Which of 8 crystals of space group P3m1 that contain silicon has a Debye temperature of 274.25 K, within 20.00 K? We calculate the Debye temperature one candidate at a time with MACE-MPA-0 in MACE. Earlier calculations give the mean nearest-neighbour distance of each candidate, listed below.

| candidate | mean nearest-neighbour distance (Å) |
|---|---|
| NbSi3C4 | 1.9334 |
| HgSiPN | 2.0051 |
| NiPtSi | 2.3458 |
| Si3Ge2Sn2C3 | 2.0855 |
| VSi3C4 | 1.8982 |
| WMoSiC | 2.2913 |
| TaSi3C4 | 1.9381 |
| Co5Pd3SiGe3 | 2.4223 |

Among crystals of space group P3m1 that contain silicon, a larger mean nearest-neighbour distance has mostly gone with a lower Debye temperature in earlier results, which helps us decide what to try.

The search begins with Si3Ge2Sn2C3, which gives 353.93 K. Since the result is above the target, we pick a crystal with a larger mean nearest-neighbour distance, namely WMoSiC (2.2913 Å). It gives 409.28 K. The rule of thumb does not hold for WMoSiC, whose result moved away from the target. Other factors besides the mean nearest-neighbour distance matter, so we carry on. Since the result is above the target, we pick a crystal with a larger mean nearest-neighbour distance, namely Co5Pd3SiGe3 (2.4223 Å). It gives 239.69 K. The last two results, joined by a straight line, call for a mean nearest-neighbour distance of about 2.3956 Å. We take NiPtSi, the nearest remaining match at 2.3458 Å, and get 280.43 K. This is close enough, so the search ends with this crystal after four runs.